### Biaxial strain in the (0001) plane required for a given minimum direct gap of ZrTiPb2O6 (R3m)

Question: at which biaxial strain in the (0001) plane does the minimum direct gap of ZrTiPb2O6 (R3m) reach 2.71 eV, within 0.01 eV? Calculations with LDA in CP2K 2026.2 are used to answer it. The geometries had been relaxed with r2SCAN before the present calculations. Only the settings -1, -0.5, 0, +0.5 and +1 % are accessible to the calculations.

Run 1 is made at 0 %. Result: 2.68 eV. This is below the target. One run does not show which direction raises the value, so a second run is made at -1 %. It gives 2.73 eV. Fitting a straight line to the last two results puts the target near -0.60 %. The run is made at -0.5 %, the nearest available setting, and gives 2.71 eV. With this result inside the tolerance of the target, the search is complete.

Below, the complete sequence of runs is given as a table, from first to last.

| strain (%) | minimum direct gap (eV) |
|---|---|
| 0 | 2.68 |
| -1 | 2.73 |
| -0.5 | 2.71 |